## Fermi velocity of TiSi (Cmmm) as a function of pressure

At which pressure does the Fermi velocity of TiSi (Cmmm) come to 4.61 ×10⁵ m/s, within 0.02 ×10⁵ m/s? Calculations with PBEsol in VASP 6.6.1 are used to answer this. The available settings are limited to 0, 2.5, 5 and 7.5 GPa.

The first run, at 0 GPa, gives 4.37 ×10⁵ m/s.
Starting from an extreme setting gave a value that is too low. That leaves settings on one side only, and the next run, with 5 GPa, gives 4.57 ×10⁵ m/s.
The last step went the right way but not far enough, so the next run is at 7.5 GPa. It gives 4.68 ×10⁵ m/s.
The target of 4.61 ×10⁵ m/s lies between the results for the neighbouring settings 5 GPa and 7.5 GPa. Neither result is within the tolerance, so the search ends without a match. The closest is 5 GPa at 4.57 ×10⁵ m/s, and linear interpolation places the target near 5.9 GPa.

Runs described in this section are collected below in the order they were carried out.

\begin{tabular}{lr}
\hline
pressure (GPa) & mean Fermi velocity (×10⁵ m/s) \\
\hline
0 & 4.37 \\
5 & 4.57 \\
7.5 & 4.68 \\
\hline
\end{tabular}